### Finding the biaxial strain in the (100) plane that gives TiO2 (Pbcn) a chosen in-plane stress

The question is which biaxial strain in the (100) plane brings the in-plane stress of TiO2 (Pbcn) to 4.11 GPa, within 0.40 GPa. Calculations with PBE in VASP answer it. The set of possible settings is limited to -1.5, -0.75, +0.75 and +1.5 %.

Starting at -1.5 % yields -4.43 GPa. The value so far is too low. It is known that more stretching needs more tensile stress. This points to +0.75 %. The run there gave 2.15 GPa.

The linear estimate from the last two runs is about +1.42 %. The closest setting on offer is +1.5 %. The result is 4.25 GPa. This is within the tolerance. The search ends.